For TaC (rock salt), the density of states near the Fermi level should reach 0.38 states/eV per atom, within 0.01 states/eV per atom. The share of Ta replaced by V needed is found with HSE06 in the unnamed code. Calculations are available only at 0, 25, 50, 75 and 100 %.

At 25 %, the first run gives 0.35 states/eV per atom.

A second run is needed to find the direction, as the value is too low. At 50 % it gives 0.38 states/eV per atom. This is within the tolerance, so the search ends after two runs.